We searched for the strain along [010] under uniaxial stress at which NbMnSi2 (P2_1) had a volume per atom of 14.392 Å³, allowing a deviation of 0.009 Å³. All runs used MACE-MPA-0 in MACE 0.3.16. We could only run calculations at -0.8, 0, +0.8 and +1.6 %, so we limited the search to these settings.

Our first run was at +1.6 %. It gave 14.513 Å³. We were too high at this stage. Since stretching a crystal usually gives it more volume, we moved to +0.8 %, on the side that should correct this. That run gave 14.455 Å³. The last two runs defined a straight line, which met the target at about −0.07 %. We chose 0 % as the nearest setting, and it gave 14.398 Å³. Since this was close enough to the target of 14.392 Å³, no further runs were needed.